**Pressure as a control parameter for the volume per atom of InAlN2 (R3m)**

This section determines the pressure at which the volume per atom of InAlN2 (R3m) equals 12.56 Å³ to within 0.04 Å³, using PBEsol calculations in VASP. Runs can be performed at 0, 1.5, 3 and 6 GPa and at no other settings.

At 0 GPa, the first calculation yields 12.89 Å³. The current value is too high. It is known that pressure lowers the volume per atom. The search therefore moves to 1.5 GPa, which yields 12.78 Å³. The change was in the right direction but insufficient, so the next run is made further on, at 3 GPa. It yields 12.66 Å³. The value moved towards the target but not far enough. Continuing in the same direction, the run at 6 GPa gives 12.45 Å³. Between 3 GPa and 6 GPa, two neighbouring settings, the result passes through the target value of 12.56 Å³, yet neither setting gives a result within the tolerance. 3 GPa is the closer of the two, with 12.66 Å³. By linear interpolation, the target would be reached at about 4.4 GPa.